Strain along [001] under uniaxial stress required for a given uniaxial stress of V2CuO6 (P-1)

Calculations with HSE06 in the unnamed code determine which strain along [001] under uniaxial stress brings the uniaxial stress of V2CuO6 (P-1) to -1.216 GPa, within 0.100 GPa. Runs are possible only at the following settings: -2, -1, +1 and +2 %.

Run 1 is made at -1 %. Result: -0.548 GPa. So far the result is too high. It is known that more stretching needs more tensile stress. The next setting is therefore -2 %, and it yields -1.244 GPa. The value is within the tolerance. The search ends.